Selection of crystals that contain potassium by band gap

Which of 13 crystals that contain potassium has a band gap of 2.55 eV, within a tolerance of 0.30 eV? To answer this, the band gap is computed for each candidate in turn with HSE03 in VASP. Structural relaxation preceded these calculations and was performed with PBE.

The following table lists the candidates together with their mean atomic mass, which is already known.

| candidate | mean atomic mass (u) |
|---|---|
| K5Ca2P3 (I4/mmm) | 36.9 |
| KLi2AuO2 (P1) | 47.0 |
| KAgBr2 (P-3m1) | 76.7 |
| KNbO3 (cubic perovskite) | 36.0 |
| KLi2AuO2 (I4mm) | 47.0 |
| KLaSn2O6 (P4/mmm) | 51.1 |
| KCuTeN2 (P-4m2) | 51.7 |
| KInBr2 (P-3m1) | 78.4 |
| K6BiAs (P4/mmm) | 64.8 |
| KF (rock salt) | 29.0 |
| K3Sb (Fm-3m) | 59.8 |
| K5ICl4 (P4/mmm) | 46.4 |
| KAlF4 (I-4m2) | 23.7 |

The choice of candidates rests on earlier findings for crystals that contain potassium, according to which their mean atomic masses and band gaps mostly vary in opposite directions.

The search begins with KLi2AuO2 (P1), for which the calculation gives 3.35 eV. The value lies above the target. The next candidate is therefore KCuTeN2, with a higher mean atomic mass of 51.7 u, and its calculation yields 0.00 eV. Since the value falls short of the target, the search turns to a crystal with a lower mean atomic mass, namely KLaSn2O6 (51.1 u). The result is 2.44 eV. The result matches the target of 2.55 eV, so this crystal is the one sought, found after three runs.